### A search over the biaxial strain in the (0001) plane for a target volume per atom in V2O3 (R-3m)

For V2O3 (R-3m), the task is to find the biaxial strain in the (0001) plane at which the volume per atom comes to 18.21 Å³, give or take 0.02 Å³. The runs were done with PBEsol in VASP 6.6.1. Keep in mind that we can only run the calculations at -1.6, -0.8, 0, +0.8 and +1.6 %, so the answer has to be one of those settings.

Starting at 0 %, the value is 18.12 Å³.

Too low so far. To see which way the value moves, a second run was made at +1.6 %, with the result 18.02 Å³.

From the last two runs, a linear estimate gives about -1.44 %. Taking the nearest available setting, -1.6 %, the result is 18.35 Å³.

Now the target is caught between -1.6 % and 0 %, so -0.8 % comes next. It gives 18.22 Å³.

That is close enough to 18.21 Å³, so no further runs were needed.

By interpolation between the runs, the setting for exactly 18.21 Å³ is about -0.720 %.